We seek the biaxial strain in the (001) plane that brings the volume per atom of VWSi4 (C2/m) to 13.168 Å³, within 0.020 Å³, using MACE-MPA-0 calculations in MACE. The admissible settings are 0, +1, +2 and +3 %, and no others.

Run 1 (+1 %): 13.344 Å³.

It is known that stretching a crystal usually gives it more volume. With the value too high, the search moves to 0 %, which gives 13.178 Å³. The target is 13.168 Å³, and this result is within the tolerance. Total: two runs.